# Identification of a crystal with a prescribed electronic permittivity among crystals that contain oxygen

Calculations with PBEsol in VASP are used to find, among 15 crystals that contain oxygen, a crystal whose electronic permittivity equals 2.775 to within 0.100. Only one candidate is calculated at a time.

The candidates are listed below together with their band gap, taken from earlier calculations.

| candidate | band gap (eV) |
|---|---|
| KAgO2 (Cmcm) | 1.05 |
| LaLuAl2O6 (Imm2) | 4.36 |
| ScAlO3 (cubic perovskite) | 1.43 |
| Sr4SeO3 (Pm-3m) | 2.44 |
| Sc2InCu3O6 (C2/m) | 1.80 |
| Sc2O3 (P6/mmm) | 1.31 |
| CdTiO3 (R3c) | 2.47 |
| CO2 (Fd-3m) | 3.93 |
| BPO4 (P3_121) | 7.06 |
| Ti2GeO6 (C2) | 3.81 |
| Na4SeSO8 (F222) | 3.65 |
| CdMoSiO6 (P312) | 1.80 |
| ZnCdSi2O6 (R3) | 2.96 |
| Ti3GeO8 (P3m1) | 3.52 |
| TiGe2SnO8 (Cmmm) | 1.67 |

Earlier results for crystals that contain oxygen show that those with a larger band gap mostly have a lower electronic permittivity. This was used to guide the choice of candidates.

The first candidate is CO2, for which an electronic permittivity of 2.925 is obtained. This result is too high, so a crystal with a larger band gap is taken next: LaLuAl2O6, with a band gap of 4.36 eV. It gives 4.461. Contrary to the expected trend, the value for LaLuAl2O6 lies further from the target. This shows that the band gap is not the only relevant factor, and further candidates are calculated. With the result above the target, BPO4 is selected next for its larger band gap of 7.06 eV. This yields 2.824. This is within the tolerance of the target, 2.775, and this crystal is therefore identified as the one sought. The search ended after three runs.